## Picking from crystals that contain hafnium a crystal with the right formation energy

I looked for one of 12 crystals that contain hafnium with a formation energy of -0.9844 eV/atom within 0.0700 eV/atom, calculating the candidates one by one with PBEsol in VASP. Earlier calculations already give us the mean nearest-neighbour distance for every candidate, listed here:

```
candidate,structure,mean nearest-neighbour distance (Å)
Hf3Si3N8,P31c,1.818
ZrHfGe2O8,P2,1.914
Hf2NbW2N5,Cm,2.157
HfCd2SiO6,Cm,1.953
HfTiSi4,P2/c,2.555
Hf2TaC3,Immm,2.257
La4ZrHf2O12,R-3,2.132
Zr2HfTiSe8,P-42m,2.571
Hf3W5N8,Pmm2,2.159
Hf5SnN6,C2/m,2.231
KHfTiBiO6,F-43m,2.125
Hf2Ge,I4/mcm,2.742
```

Past results for crystals that contain hafnium show the mean nearest-neighbour distance and formation energy rising together for the most part, with a larger mean nearest-neighbour distance generally meaning a higher formation energy. That shaped the order of the search. The first candidate was HfTiSi4, with a formation energy of -0.6238 eV/atom. With the result too high, I turned to Hf5SnN6, which has a smaller mean nearest-neighbour distance (2.231 Å), and obtained -1.4373 eV/atom. Being below the target, this pointed towards a larger mean nearest-neighbour distance, so I took Hf2TaC3 next, with a mean nearest-neighbour distance of 2.257 Å, and got -0.9512 eV/atom. This crystal fits the target, so no further candidates needed checking.